# Setting the distance to the site's neighbours of PtTeSe (C2/m) by way of the share of Pt replaced by In

We look for the share of Pt replaced by In that brings the distance to the site's neighbours of PtTeSe (C2/m) to 2.7761 Å (tolerance 0.0003 Å), calculating with rev-vdW-DF2 in CP2K. The choice is limited to 0, 8.33, 12.5 and 25 %. Settings in between can't be run.

At 0 %, the result is 2.5748 Å. Too low on the first run, at the edge of the range. Only one direction is left to search. With 12.5 %, the result is 2.7753 Å. The direction is right but the step was too short. Going further, to 25 %, gives 2.7761 Å. That matches 2.7761 Å within the tolerance, so no more runs are needed.